## Finding a crystal of chosen effective electron mass among crystals of space group P-43m

Among 12 crystals of space group P-43m, the task is to find a crystal whose effective electron mass is 0.21 mₑ to within 0.01 mₑ. The effective electron mass is calculated with PBEsol, in GPAW, candidate by candidate. The table sets out the band gap of every candidate, as known from earlier calculations.

| candidate | band gap (eV) |
|---|---|
| Ga3AlAs4 | 0.721 |
| Cd4TeS3 | 0.631 |
| Mg3Ag2Se4 | 0.694 |
| K5Na3S4 | 2.308 |
| SiC7 | 2.509 |
| CuAg3I4 | 1.051 |
| SrLi3GaTe4 | 0.809 |
| Mg3CdO4 | 2.028 |
| Al3InAs4 | 1.306 |
| K4SnS4 | 1.891 |
| MgCd3Te4 | 1.046 |
| Li3VS4 | 1.873 |

The choice is guided by earlier results for crystals of space group P-43m: where the band gap is larger, the effective electron mass is mostly larger too.

Candidate one is MgCd3Te4: 0.09 mₑ. Too low, so the search moves to a larger band gap and takes Al3InAs4, with 1.306 eV. The result is 0.14 mₑ. A straight line through the last two results puts the target at a band gap of about 1.670 eV. Of those left, Li3VS4 comes nearest (1.873 eV) and gives 2.17 mₑ. Search closed without a match. On the results so far and the rule guiding the search, the wanted crystal should have a band gap between 1.306 eV and 1.873 eV, but none of the untried candidates falls within that range. The nearest result was that of Al3InAs4, at 0.14 mₑ.